The thickness of a film with (001) faces that gives HfC (rock salt) a chosen mean nearest-neighbour distance

The target is a mean nearest-neighbour distance of 2.274 Å for HfC (rock salt), within 0.003 Å. The setting to vary is thickness of a film with (001) faces. Each run uses SevenNet-l3i5 in SevenNet. The settings at which a calculation may be performed are restricted to 4.6, 9.2, 13.8 and 18.4 Å.

A first calculation at 9.2 Å gives 2.252 Å.

The result falls short of the target. A second run is needed to find the direction. At 13.8 Å the value is 2.274 Å. The target is 2.274 Å, and this is within the tolerance. We stop here.